Tuning the maximum zone-centre phonon frequency without LO shift of NbN (WC type) through the biaxial strain in the (10-10) plane

The question was which biaxial strain in the (10-10) plane brings the maximum zone-centre phonon frequency without LO shift of NbN (WC type) to 557.6 cm⁻¹, give or take 3.0 cm⁻¹. I answered it with PBE runs in VASP. The calculations can only be done at -2.4, -1.6, -0.8 and 0 %, so those are the values to pick from.

At 0 %, the result was 520.7 cm⁻¹. The value from the first run was too low, and that run already used an extreme setting. So the search can only go one way. -0.8 % comes next and gives 539.4 cm⁻¹. From the last two runs, a linear estimate gives roughly -1.58 %. So I ran -1.6 %, the nearest setting. That gave 557.3 cm⁻¹. This lies within the tolerance of the target. The search took three runs.